**Which pressure brings the density of Al2Cu (I4/mcm) to a set value**

We look for the pressure that brings the density of Al2Cu (I4/mcm) to 4.68 g/cm³, allowing a deviation of 0.01 g/cm³. The runs are EAM calculations carried out in LAMMPS. Here the available settings are 0, 3, 6 and 9 GPa, and results exist for no others.

A first calculation at 0 GPa yields 4.42 g/cm³. As the value we have is too low, we use the fact that pressure raises the density to decide where to go next. This points to 3 GPa, for which the calculation gives 4.51 g/cm³. A linear estimate based on the last two runs gives about 8.7 GPa. The nearest possible setting, 9 GPa, yields 4.68 g/cm³. This is within the tolerance, so the search ends here after three runs.